**Selecting a crystal from crystals with the wurtzite structure by its bulk modulus**

The aim is to find which of 12 crystals with the wurtzite structure has a bulk modulus of 54.26 GPa, within 7.00 GPa. The bulk modulus is calculated for one candidate at a time, with MACE-MPA-0 in MACE.

The candidates are listed below together with their volume per atom. Each value is taken from earlier calculations.

```json
[
  {"candidate": "CdS", "volume per atom (Å³)": 26.317},
  {"candidate": "WN", "volume per atom (Å³)": 12.026},
  {"candidate": "AcN", "volume per atom (Å³)": 25.057},
  {"candidate": "GaP", "volume per atom (Å³)": 20.991},
  {"candidate": "SiC", "volume per atom (Å³)": 10.620},
  {"candidate": "GeC", "volume per atom (Å³)": 12.420},
  {"candidate": "AlP", "volume per atom (Å³)": 20.796},
  {"candidate": "HgSe", "volume per atom (Å³)": 31.079},
  {"candidate": "ZnO", "volume per atom (Å³)": 12.416},
  {"candidate": "SnC", "volume per atom (Å³)": 16.306},
  {"candidate": "CuCl", "volume per atom (Å³)": 20.062},
  {"candidate": "AlN", "volume per atom (Å³)": 10.677}
]
```

Earlier results for crystals with the wurtzite structure show that those with a larger volume per atom mostly have a lower bulk modulus. This guides the choice of candidates. The first calculation is for SnC. It yields a bulk modulus of 118.72 GPa. Since the result lies above the target, a crystal with a larger volume per atom is taken next: AlP, at 20.796 Å³, which gives 91.89 GPa. A straight line through the last two results puts the target at a volume per atom of about 27.093 Å³. Of the crystals left, CdS comes nearest (26.317 Å³) and gives 51.12 GPa. The target was 54.26 GPa, and this result lies within the tolerance. This crystal is therefore the one that was sought.